Target: electron affinity of GaIn3Se4 (single layer) equal to 4.5 eV, within 0.1 eV. The biaxial strain in its plane needed is found from HSE06@PBE calculations in GPAW. The calculations used structures previously relaxed with PBEsol. The available settings are limited to 0, +1, +2 and +4 %.

Starting at 0 %, a value of 3.9 eV is found. The first run was made at an end of the available range and gave a value that was too low, so only settings on one side remain. +1 % was run next and gave 4.1 eV. Not far enough yet. The next run is at +4 %: 4.5 eV. This meets the target of 4.5 eV within the tolerance. No further runs were made.